# Pressure as a handle on the minimum direct gap of Zr2HfGeO8 (Amm2)

The question is at which pressure the minimum direct gap of Zr2HfGeO8 (Amm2) reaches 2.917 eV, within 0.006 eV. I answered it with TPSS calculations in VASP 6.6.1. The structures themselves come from an earlier relaxation with r2SCAN, not with the method used here. Keep in mind that runs are only possible at 0, 1.5, 3, 4.5 and 6 GPa, so the answer has to be one of those settings.

Starting at 0 GPa, the result is 2.824 eV. That first value was too low, and because it came from the setting at the edge of the range, there's just one direction left to try. 1.5 GPa came next and gave 2.861 eV. Still not there, though the change went the right way. The next run, at 3 GPa, gives 2.891 eV. A straight-line fit to the last two runs points to about 4.3 GPa. The nearest setting is 4.5 GPa, with a result of 2.919 eV. Good enough, as it's inside the tolerance, and the search ends there.